# Search for the strain along [11-20] under uniaxial stress at which AlBP2 (R3m) reaches a target uniaxial stress

This section describes a search for the strain along [11-20] under uniaxial stress that brings the uniaxial stress of AlBP2 (R3m) to -1.59 GPa, with a tolerance of 0.40 GPa. All runs use PBEsol in VASP 6.6.1. Calculations can be performed only at -2, -1, +1 and +2 %.

A first calculation at -2 % yields -3.77 GPa. Because more stretching needs more tensile stress and the current value is too low, +1 % is chosen for the next run. It yields 1.71 GPa.

A linear estimate places the target at about -0.8 %. Since -1 % is the nearest setting available, the next run is made there, with a result of -1.82 GPa. This is within the tolerance around the target of -1.59 GPa, and the search is ended after three runs.

The runs described in this section are collected below in the sequence in which they were made.

```
strain (%),uniaxial stress (GPa)
-2,-3.77
1,1.71
-1,-1.82
```